At which strain along [001] under uniaxial stress does the minimum direct gap of SnC3 (P-4m2) come to 0.683 eV, within 0.005 eV? This is determined below with r2SCAN in VASP. Prior to these calculations, the structures were relaxed with PBE. The settings considered here are restricted to -1.6, -0.8, 0 and +0.8 %.

An initial run is made at −1.6 % and results in 0.653 eV. The first calculation used the setting at one end of the range and gave a value below the target. The search was accordingly restricted to the remaining side, where 0 % yielded 0.719 eV. A straight line through the last two runs reaches the target at about −0.87 %. The nearest available setting, −0.8 %, gives 0.685 eV. This lies within the tolerance, and the search was concluded after three runs.

The following table gathers every run reported here, in order of execution.

```
strain (%),minimum direct gap (eV)
-1.6,0.653
0,0.719
-0.8,0.685
```